**Biaxial strain in the (100) plane needed for a given strain normal to the plane in Hf4NbN5 (I4/mmm)**

This search looks for the biaxial strain in the (100) plane at which the strain normal to the plane of Hf4NbN5 (I4/mmm) comes to 1.6 %, to within 0.2 %. PET-OMat-S calculations, run in UPET. The grid of settings is fixed at -2.4, -1.2, +1.2 and +2.4 %, so every run has to use one of these.

Starting at -2.4 %: 2.1 %. As a crystal that is stretched in a plane usually gets thinner across it, a value that is too high calls for a step toward +1.2 %. That run gives -1.0 %.

Between -2.4 % and +1.2 % the target is crossed, so -1.2 % is tried: 1.0 %. Result of the search: no setting fits. The neighbours -2.4 % and -1.2 % bracket 1.6 %, but both lie outside the tolerance. Closest is -2.4 % with 2.1 %. A straight line through both results crosses 1.6 % at roughly -1.9 %.